# Required biaxial strain in the (001) plane for a target electron–phonon coupling constant in Ta (bcc)

Task: find the biaxial strain in the (001) plane at which the electron–phonon coupling constant of Ta (bcc) reaches 0.998, within 0.006. Calculations use PBEsol in the unnamed code. The run grid is fixed at 0, +1, +2 and +3 %. Points between these settings cannot be run.

We begin at +3 % and get 1.062. Run one was made at an extreme setting and came out too high. That leaves settings on one side only. +1 % is next, with a result of 0.959. A straight line through the last two runs reaches the target at about +1.8 %. The nearest available setting is +2 %. It gives 0.996. This is within the tolerance. The search ends after three runs.